The aim of this series is to determine at which biaxial strain in the (001) plane the mean nearest-neighbour distance of NiAuSn8 (C222) reaches 2.6814 Å, within 0.0020 Å. Calculations with LDA in VASP are used to answer this. It should be noted that results can be obtained only at -2, -1, 0, +1 and +2 %.

The initial run was made at 0 % and produced 2.6896 Å. It is established that stretching a crystal usually moves its atoms apart. Given that the value so far is too high, the next setting to examine is −2 %, and its result is 2.6739 Å. A linear estimate from the last two results places the target at about −1.0 %. The run was made at −1 %, the closest setting available, and yielded 2.6817 Å. This value agrees with the target of 2.6814 Å within the tolerance, and the search ends here.